Which of 14 crystals that contain sodium comes to a density of states near the Fermi level of 0.329 states/eV per atom, within 0.020 states/eV per atom, is found by calculating the candidates one after another with WC in GPAW 26.7.0. Before these calculations, each structure was relaxed with another method, PBEsol.

To guide the choice, the table below gives the mean atomic mass of each candidate, which is known in advance.

| candidate | structure | mean atomic mass (u) |
|---|---|---|
| NaFeF3 | Cmcm | 27 |
| NaAg4Sb2 | R-3m | 100 |
| NaCd2 | cubic Laves | 83 |
| NaW2O6 | Fm-3m | 54 |
| NaLiFe2Bi2 | P4mm | 93 |
| NaInO | P4/mmm | 51 |
| Na3In | I4/mmm | 46 |
| NaLiFe2As2 | P4mm | 49 |
| NaAu2 | cubic Laves | 139 |
| NaCoF3 | Cmcm | 28 |
| Cs2NaMnF6 | Fm-3m | 46 |
| Na3SbAs2Cl2 | Fmm2 | 51 |
| NaAg2 | cubic Laves | 80 |
| NaHg2 | cubic Laves | 141 |

The choice of candidates is guided by what earlier results show for crystals that contain sodium: a higher mean atomic mass usually comes with a lower density of states near the Fermi level.

We start with NaFeF3. Its density of states near the Fermi level is 0.655 states/eV per atom. The result is above the target. Turning to a crystal with a higher mean atomic mass, we pick NaCd2 (83 u) and get 0.338 states/eV per atom. With this, the target of 0.329 states/eV per atom is met within the tolerance, and the search among the crystals is over.